**Finding the biaxial strain in the (0001) plane at which Hf3P2S3 (P-62m) reaches a given density**

Consider Hf3P2S3 (P-62m). Calculations with MACE-MPA-0 in MACE are used to find the biaxial strain in the (0001) plane at which its density equals 7.60 g/cm³, to within 0.01 g/cm³. The setting cannot be varied freely here, because results can be obtained at -0.5, 0, +0.5 and +1 % and at no other values.

The first run, at -0.5 %, gives 7.66 g/cm³. At this stage the value is too high. It is known that stretching a crystal usually lowers its density, and so the setting 0 % should bring the value closer to the target. The run gives 7.60 g/cm³. The result is within the tolerance of the target, so we stop here, having made two runs.